Goal: find, among 12 titanium vacancies, a crystal whose defect formation energy is 4.741 eV give or take 0.500 eV. Method: PBEsol, code: Quantum ESPRESSO 7.5, one crystal per run.

For each candidate, the outward shift of the neighbours is known from earlier calculations and is given in the following table.

```
candidate  crystal structure                                              defect  mean outward shift of neighbours (Å)
Ti5CN4                  C2/m  Ti vacancy (next to 2 C and 4 N), cell of 29 atoms                                  0.07
Ti3Al8Mo                Imm2          Ti vacancy (site 1 of 3), cell of 23 atoms                                 −0.02
Zr2TiN3                 P2/m                        Ti vacancy, cell of 23 atoms                                  0.14
Zr2Ti2CN3                R3m          Ti vacancy (next to 6 N), cell of 31 atoms                                  0.10
Ti5Si3              P6_3/mcm          Ti vacancy (8-fold site), cell of 31 atoms                                 −0.07
TiGeO4                  Cmmm                        Ti vacancy, cell of 23 atoms                                  0.11
HfTiO4                P2_1/m                        Ti vacancy, cell of 23 atoms                                  0.20
HfTi2                  P-3m1        Ti vacancy (next to 12 Ti), cell of 23 atoms                                 −0.04
TiSiO4                 F-43m                        Ti vacancy, cell of 23 atoms                                  0.14
Ti2O               CdI2 type                        Ti vacancy, cell of 26 atoms                                  0.07
ZrTiC2                  R-3m                        Ti vacancy, cell of 27 atoms                                  0.11
Ti5C2N3                 C2/m          Ti vacancy (site 1 of 3), cell of 29 atoms                                  0.07
```

For titanium vacancies, earlier results show a defect formation energy that is mostly higher where the outward shift of the neighbours is larger. We let this guide which candidate to try.

1. For the Ti vacancy in HfTiO4, the first candidate, the defect formation energy is 14.305 eV.
2. Too high. The next candidate is the Ti vacancy in Ti5CN4, with a smaller outward shift of the neighbours of 0.07 Å, and it gives 4.865 eV.

That is close enough to 4.741 eV, and this crystal is the one we were after.